Finding the share of Ge replaced by Si that gives LiAlGe (half-Heusler) a chosen density

At what share of Ge replaced by Si does LiAlGe (half-Heusler) reach a density of 2.34 g/cm³, to within 0.07 g/cm³? Calculations with PBEsol in Quantum ESPRESSO answer this. Any answer must be taken from the settings that can actually be run, which are 0, 25, 50, 75 and 100 %.

At 100 %, the first value obtained is 2.01 g/cm³. The first setting tried sits at the edge of the range, and the result was too low. Only settings on one side are left to try. 75 % comes next and yields 2.36 g/cm³. That meets the target: at 75 %, the value is 2.36 g/cm³, close enough to 2.34 g/cm³, after two runs in all.